At what biaxial strain in the (0001) plane does the mean nearest-neighbour distance of AlGa2N3 (P3m1) reach 1.951 Å, within 0.001 Å? Calculations with PBE in VASP were used to find out. Bear in mind that we can only look at 0, +1, +2 and +3 %, since those are the settings for which runs can be done here.

At 0 %, the starting point, the result is 1.933 Å. The value so far is too low. Since stretching a crystal usually moves its atoms apart, the next setting to try is +2 %, which gives 1.947 Å. A straight line through the last two runs reaches the target at about +2.6 %. The nearest available setting is +3 %, which gives 1.951 Å. That is close enough to the target of 1.951 Å, and the search ends.